This section searches 11 crystals that contain zirconium for a volume per atom of 31.9 Å³ ± 0.8 Å³. Calculations use PBE in VASP, one candidate at a time.

The candidates and their known mean atomic mass:

<table>
<tr><th>candidate</th><th>mean atomic mass (u)</th></tr>
<tr><td>ZrHfNbNiSi4 (P1)</td><td>67</td></tr>
<tr><td>ZrNb3N4 (Pm-3m)</td><td>53</td></tr>
<tr><td>Zr3TaC4 (R-3m)</td><td>63</td></tr>
<tr><td>Cs2BaZrS4 (P-3m1)</td><td>78</td></tr>
<tr><td>ZrHfSi2 (Cmmm)</td><td>81</td></tr>
<tr><td>ZrSiO4 (P-3m1)</td><td>31</td></tr>
<tr><td>Zr3ZnNi2 (Fd-3m)</td><td>76</td></tr>
<tr><td>Y2ZrHfO7 (Imma)</td><td>51</td></tr>
<tr><td>Ba3Zr2Te3S4 (I4mm)</td><td>92</td></tr>
<tr><td>ZrWSi2Ge2 (Amm2)</td><td>79</td></tr>
<tr><td>Ca2ZrTiO6 (Fm-3m)</td><td>32</td></tr>
</table>

Earlier results for crystals that contain zirconium show that those with a higher mean atomic mass mostly have a larger volume per atom. This guides the choice of candidates. Candidate 1: Zr3ZnNi2, result 17.0 Å³. Below target. A candidate with a higher mean atomic mass is taken: Ba3Zr2Te3S4, mean atomic mass = 92 u, giving 32.4 Å³. The result matches 31.9 Å³, so this crystal is the one sought. The search ends after two runs.